We want the strain along [010] under uniaxial stress that brings the mean nearest-neighbour distance of Al2Ga2AsP3 (Fmm2) to 2.3711 Å, give or take 0.0005 Å. Calculations with PBE+D4, run in VASP, are used to find it. Only -1, 0, +1 and +2 % are on offer as run settings.

Starting at 0 %, the result is 2.3657 Å.

Because stretching a crystal usually moves its atoms apart, and the current value is too low, +2 % is the setting to try next. It gives 2.3714 Å.

This is within tolerance, so the answer is +2 %, giving 2.3714 Å against a target of 2.3711 Å. In all, two runs were needed.

Exactly 2.3711 Å would fall at about +1.89 %, interpolating between the runs.